The task: find, among 11 crystals that contain antimony, a crystal whose bulk modulus is 120 GPa within 3 GPa. We run PET-OMat-S in UPET, one candidate at a time.

Here is the volume per atom of each candidate, as found in earlier calculations.

| candidate | structure | volume per atom (Å³) |
|---|---|---|
| Ga4SbAs2P | P-42m | 24.5 |
| AlGaBiSb | P3m1 | 31.9 |
| Ga2InSb3 | Imm2 | 32.1 |
| MnNi2Sb | Pm-3m | 14.4 |
| Ga2In2Sb3As | Pmm2 | 31.5 |
| Ta3SbN4O4 | Cm | 13.8 |
| InCu2BiSb2 | R3m | 24.2 |
| Al2B3Sb5 | R3m | 22.7 |
| AlGa4InSb6 | Cm | 31.1 |
| Ga2InSb3 | I-4m2 | 32.1 |
| Al3SbAsP | C222_1 | 24.6 |

For crystals that contain antimony, earlier results point to a pattern: when the volume per atom is larger, the bulk modulus is mostly lower. We choose candidates with that in mind.

For Ga2InSb3 (Imm2), the first candidate, the bulk modulus is 41 GPa. Too low. We move to a smaller volume per atom and take Al2B3Sb5, with 22.7 Å³, which gives 66 GPa. Below the target, so a smaller volume per atom is next: MnNi2Sb with 14.4 Å³. Result: 121 GPa. That matches the target 120 GPa within the tolerance, so this is the crystal we wanted.